Among 11 crystals that contain tin, we look for one with a volume per atom of 54.0 Å³, within 1.0 Å³. The volume per atom is calculated with RPBE using VASP, for one candidate after another. The mean atomic mass is already known for every candidate and is listed in the table below.

```
candidate         structure  mean atomic mass (u)
BaSn2                 P-3m1                   125
SnTe            zinc blende                   123
SnTe3                 Fm-3m                   125
MgSn2N2               P-4m2                    58
CsSnI3     cubic perovskite                   126
AlSn                WC type                    73
SnO2                 rutile                    50
SnTe              rock salt                   123
SnSe              rock salt                    99
AuSn              NiAs type                   158
SnO2               fluorite                    50
```

Since earlier results for crystals that contain tin show that a higher mean atomic mass mostly goes with a larger volume per atom, we can use the mean atomic mass to guide the choice. Our first choice is MgSn2N2, and its volume per atom turns out to be 22.6 Å³. That is too low, so the next candidate should have a higher mean atomic mass: CsSnI3, at 126 u. It gives 53.5 Å³. With this result the search ends: this crystal is the one that was looked for.